Choosing the strain along [110] under uniaxial stress for a target mean nearest-neighbour distance in GaN (zinc blende)

This section looks for the strain along [110] under uniaxial stress that brings the mean nearest-neighbour distance of GaN (zinc blende) to 1.9398 Å within 0.0005 Å. Each run is a CAM-B3LYP calculation in VASP 6.6.1. The available settings are -1.6, -0.8, 0, +0.8 and +1.6 %. Nothing in between can be computed.

Starting at 0 %, we obtain 1.9491 Å. A value that is too high has to be corrected, and because stretching a crystal usually moves its atoms apart, the correction means going to −1.6 %. That run gives 1.9397 Å. The result lies within the tolerance, which completes the search.